Selection of a crystal from crystals that contain zinc by its volume per atom

This section identifies a crystal among 12 crystals that contain zinc whose volume per atom equals 29.11 Å³ within 0.80 Å³. Each candidate is calculated in turn with PET-OMAD-S in UPET 0.3.1. The candidates and their known mean atomic mass are as follows.

```
candidate  structure  mean atomic mass (u)
Zn3SeS2           Cc                 56.54
Zn4Te3Se         R3m                 90.41
ZnBe5         P6/mmm                 18.41
Zn7Se6S         Imm2                 68.82
Mg3Zn2O5        Immm                 28.37
MgZn2Te3        P3m1                 89.64
ZnCu          P4/mmm                 64.46
ZnHg5Te6          P1                152.83
Zn6WO8         Fm-3m                 46.94
ZnWPb2O6       Fm-3m                 75.96
ZnSnPbS3        I4mm                 81.24
ZnInAsTe         R3m                 95.68
```

In earlier results for crystals that contain zinc, crystals with a higher mean atomic mass mostly show a larger volume per atom. The search relies on this trend.

The first candidate is ZnWPb2O6, whose volume per atom comes out at 12.69 Å³. A higher mean atomic mass should raise the result, so we calculate ZnHg5Te6, with 152.83 u, and find 29.23 Å³. The crystal thus meets the target of 29.11 Å³, and no further candidate is needed.